Which of 12 crystals that contain oxygen has a median optical transition energy of 9.2 eV, within 0.3 eV? The median optical transition energy is calculated with PBEsol in VASP, one candidate at a time. Earlier calculations supply the band gap for all candidates, which are listed here.

| candidate | band gap (eV) |
|---|---|
| LaTaSn2O6 (Fm-3m) | 1.2 |
| BaHfP2O8 (P-3m1) | 4.5 |
| TiNiO3 (R-3) | 0.8 |
| MgO (rock salt) | 4.7 |
| LaInO3 (cubic perovskite) | 1.9 |
| TaNbAl2O8 (P2) | 3.3 |
| Mg4ZnHgO6 (P-3m1) | 1.2 |
| LuYO3 (Pnma) | 4.2 |
| ZrMo2O8 (C2/m) | 2.8 |
| YAlO3 (cubic perovskite) | 2.8 |
| Nb2MoO8 (Cmm2) | 1.3 |
| Mg5CdO6 (P-6m2) | 1.7 |

Earlier results for crystals that contain oxygen show that those with a larger band gap mostly have a higher median optical transition energy, and this guides the choice.

The first candidate is Nb2MoO8, and its median optical transition energy comes out as 4.9 eV. Too low, so the search moves to a larger band gap. LuYO3, at 4.2 eV, gives 8.3 eV. Since the value is too low, MgO follows, with its larger band gap of 4.7 eV. The result is 11.1 eV. A linear estimate puts the target near a band gap of 4.4 eV, so BaHfP2O8, the nearest remaining at 4.5 eV, comes next. The result is 10.7 eV. No untried candidate has a band gap between 4.2 eV and 4.5 eV, which is where the results so far and the search rule put the wanted crystal. The search therefore stops. Its closest result was 8.3 eV, for LuYO3.